We want the biaxial strain in the (001) plane at which Ni3Si (Cu3Au type) has a density of 8.105 g/cm³, to within 0.010 g/cm³. The runs below use AM05 in SIESTA. Keep in mind that the calculations are available at -1, 0, +1 and +2 % and at no other settings.

The first run, at 0 %, gives 8.174 g/cm³. The current value is too high, and stretching a crystal usually lowers its density. This points to +2 % as the next setting. The run gives 8.027 g/cm³.

A straight line through the last two runs reaches the target at about +0.9 %. The nearest available setting is +1 %, which gives 8.106 g/cm³. That meets the target: at +1 % the value is 8.106 g/cm³.